Which of 12 crystals of space group Pm has an effective electron mass of 0.083 mₑ, within 0.020 mₑ? To answer this, the effective electron mass is computed for each candidate in turn, with GLLB-SC in GPAW 26.7.0. Structural relaxation preceded these calculations and was performed with r2SCAN. For each candidate, the band gap has been determined in earlier calculations:

```
candidate       band gap (eV)
Ge2Sn6Te2Se5S            1.25
Zn4Cd4Te5Se3             1.20
Cd6TeSe3S2               1.09
ZnCdSeS                  1.90
Ga7BP8                   1.75
Sc3InO6                  5.33
Mg3ZnCd4Te5Se3           1.89
MgZn3Cd4Te5Se3           1.38
YGaIn2N4                 1.67
Ga8Sb2As3P3              0.46
Si4GePbN8                3.05
AlGa2In3P6               2.08
```

Previous results for crystals of space group Pm show band gap and effective electron mass rising together in most cases, those with a larger band gap having a larger effective electron mass. This was used to direct the search.

The first candidate is YGaIn2N4, with a calculated effective electron mass of 0.156 mₑ. The value exceeds the target. The next candidate therefore has a smaller band gap: Zn4Cd4Te5Se3, at 1.20 eV, which gives 0.092 mₑ. This crystal is therefore the one sought.